The search asks which of 10 films that contain copper has a surface energy of 1.61 J/m², within 0.03 J/m². The surface energy is calculated with EAM in LAMMPS, one candidate at a time.

For each candidate, the mean nearest-neighbour distance is already available from earlier calculations and is collected in the table that follows.

| candidate | crystal structure | film | mean nearest-neighbour distance (Å) |
|---|---|---|---|
| Al3Cu(010) | R-3m | 8.4 Å | 2.5853 |
| Fe2NiCu(110) | P4/mmm | 7.1 Å | 2.4994 |
| NiCu2(110) | C2/m | 4.9 Å | 2.4662 |
| CuAg(11-20) | R-3m | 9.6 Å | 2.6346 |
| CoNiCu(010) | Imm2 | 5.3 Å | 2.5033 |
| Zr2Cu(110) | I4/mmm | 4.5 Å | 2.7421 |
| AlCu2Ag2(11-20) | R3m | 7.0 Å | 2.6157 |
| CoCu2Ag(11-20) | P-6m2 | 3.9 Å | 2.5094 |
| Co2Cu(110) | I4/mmm | 9.0 Å | 2.4873 |
| CoCu3Ag(010) | Imm2 | 7.3 Å | 2.5357 |

Since earlier results for films that contain copper show that those with a larger mean nearest-neighbour distance mostly have a lower surface energy, the mean nearest-neighbour distance served as a guide in choosing the next candidate.

Calculating CoCu2Ag(11-20) first yields a surface energy of 1.55 J/m². That result is too low, so the next candidate is a crystal with a smaller mean nearest-neighbour distance: Fe2NiCu(110), whose mean nearest-neighbour distance is 2.4994 Å. It gives 1.60 J/m². With this the search ended, since this crystal meets the target of 1.61 J/m², after two runs in total.